## Finding the pressure at which BaCaTi2O6 (P4/mmm) reaches a target density

Finding the pressure at which the density of BaCaTi2O6 (P4/mmm) is 5.20 g/cm³, within 0.02 g/cm³, took several MACE-MPA-0 calculations in MACE, which I describe below. I should add that I can only run the calculations at 0, 4, 8 and 12 GPa and at nothing in between.

The first run, at 4 GPa, gave 5.04 g/cm³. Since the value was too low and pressure raises the density, the sensible next step was 8 GPa. It gave 5.14 g/cm³. A linear estimate from the last two runs gives roughly 10.4 GPa, and since 12 GPa is the nearest available setting, I ran that and obtained 5.24 g/cm³. The search ended without a match. The target of 5.20 g/cm³ lies between the results for the neighbouring settings 8 GPa and 12 GPa, but neither comes within the tolerance. 12 GPa is the closer one, giving 5.24 g/cm³. Interpolating linearly between the two, the target would be reached at about 10.4 GPa.